The task is to find, among 9 crystals that contain gold, one with a mean nearest-neighbour distance of 2.918 Å, within 0.020 Å. Candidates are calculated one after another with PBEsol in the unnamed plane-wave code.

The mean atomic mass of each candidate is already known and is listed below.

| candidate | structure | mean atomic mass (u) |
|---|---|---|
| AgAuHg2 | Pmm2 | 176.50 |
| CuAuPd2Sn | P3m1 | 118.41 |
| Cu3Au | P6_3/mmc | 96.90 |
| NaAu2 | cubic Laves | 138.98 |
| AlCu5Au2 | I4/mmm | 92.33 |
| KNa2AuO2 | I4mm | 52.34 |
| LiGaAu | half-Heusler | 91.21 |
| In4NiAu | P4/mmm | 119.16 |
| Ca3Au3Sb2P | P-6 | 109.52 |

For crystals that contain gold, earlier results suggest that the mean nearest-neighbour distance is mostly larger where the mean atomic mass is higher. We use this as a guide. The search begins with LiGaAu, for which the mean nearest-neighbour distance is 2.602 Å. This is too low, so we move to a crystal with a higher mean atomic mass: NaAu2, with 138.98 u. It gives 2.917 Å. With this result inside the tolerance, the search stops here, after two runs.